### Search for a wanted transverse speed of sound among crystals of space group Pm that contain oxygen

Among 12 crystals of space group Pm that contain oxygen, the task is to find one with a transverse speed of sound of 3.84 km/s, within 0.10 km/s. The transverse speed of sound is calculated with MACE-MPA-0 in MACE, one candidate at a time.

The following table gives the mean atomic mass of every candidate. These values are known beforehand.

| candidate | mean atomic mass (u) |
|---|---|
| MgSc2Al2CdO8 | 29 |
| MgCdSn2O4 | 55 |
| SiGe2SnO8 | 35 |
| ZnCdSn2O4 | 60 |
| ZrSi2GeO8 | 29 |
| ZnSiH2O4 | 20 |
| TiSi2GeO8 | 25 |
| Mg2ZnCdS2O2 | 40 |
| ScAl2InCd2O8 | 40 |
| MgZn2CuO4 | 35 |
| HfSi2GeO8 | 36 |
| Mg3CoO4 | 24 |

In earlier results for crystals of space group Pm that contain oxygen, the mean atomic mass and the transverse speed of sound mostly move in opposite directions, so that a higher mean atomic mass tends to mean a lower transverse speed of sound. The candidates are picked with this in mind.

Starting with ZnSiH2O4, the calculated transverse speed of sound is 4.31 km/s.

Since the value is too high, the next choice is Mg3CoO4, with a higher mean atomic mass of 24 u. The result is 3.79 km/s.

The result lies within the tolerance, which makes this the crystal the search set out to find.